## Selecting from crystals of space group P4/mmm that contain tellurium a crystal of given density

To identify, among 13 crystals of space group P4/mmm that contain tellurium, a crystal with a density of 7.47 g/cm³ to within 0.10 g/cm³, PBE calculations in GPAW are carried out for one candidate after another.

The following table lists the known mean atomic mass of all candidates.

| candidate | mean atomic mass (u) |
|---|---|
| CdSnTeSe | 109.42 |
| Mn2TeSe | 79.11 |
| MgSnTeS | 75.67 |
| MoTe2O9 | 41.26 |
| Zn2Ge2Te3Se | 92.22 |
| SnPbTeSe | 133.12 |
| GePb3Te4 | 150.58 |
| Li3TlTe2Se | 79.91 |
| HgSnTeS | 119.74 |
| CaTiTeO2 | 49.51 |
| SnPb3Te4 | 156.34 |
| Ba2Sr2TeSe3 | 101.80 |
| Hg2TeSe | 151.94 |

In earlier results for crystals of space group P4/mmm that contain tellurium, the mean atomic masses and densities have mostly risen together, a higher mean atomic mass usually meaning a higher density. The selection follows this pattern. For CdSnTeSe, the first crystal calculated, the density is 6.49 g/cm³. The next candidate, SnPbTeSe, has a higher mean atomic mass, namely 133.12 u, since the last result was too low. Its value is 7.00 g/cm³. On a linear estimate from the last two results, the target corresponds to a mean atomic mass of roughly 154.96 u. The closest remaining candidate is SnPb3Te4, at 156.34 u, which yields 7.50 g/cm³. The target of 7.47 g/cm³ is matched to within the tolerance, and the search among the crystals stops here.